Goal: find the biaxial strain in the (0001) plane that brings the mean nearest-neighbour distance of MgSc2C2 (P-6m2) to 2.2093 Å within 0.0009 Å, using PBE calculations in GPAW 26.7.0. The settings open to me are -1, -0.5, 0, +0.5 and +1 %. Nothing in between can be run.

Starting point: 0 %, with a result of 2.1996 Å. Status: the value is too low. From physics, stretching a crystal usually moves its atoms apart. I therefore ran +1 % next, which returned 2.2087 Å. With 2.2087 Å at +1 %, the target of 2.2093 Å is met.